### Progress report: searching crystals of space group P-4m2 for a chosen density

This search covers 9 crystals of space group P-4m2. The aim is a density of 11.44 g/cm³, with a tolerance of 0.20 g/cm³, and the density is computed with PBE in VASP for one candidate at a time. The candidates and their known mean atomic mass are listed in the table.

| candidate | mean atomic mass (u) |
|---|---|
| GaBAs2 | 57.6 |
| Be2I | 48.3 |
| BeSiSb2 | 70.2 |
| TaPt2Ge3 | 131.5 |
| Cd3Te2S | 104.1 |
| MgBe2SeS2 | 30.9 |
| NaTlTe2 | 120.6 |
| Na3AlO3 | 20.6 |
| Lu2YF3 | 82.6 |

Among crystals of space group P-4m2, a higher mean atomic mass has mostly gone together with a higher density in earlier results. That trend helps decide which candidate to try next.

The first candidate is MgBe2SeS2, and its density comes out as 2.88 g/cm³.

The target lies higher, so we went to a crystal with a higher mean atomic mass: TaPt2Ge3, at 131.5 u, which gives 11.52 g/cm³.

This crystal is the one we were looking for, so the search stops here.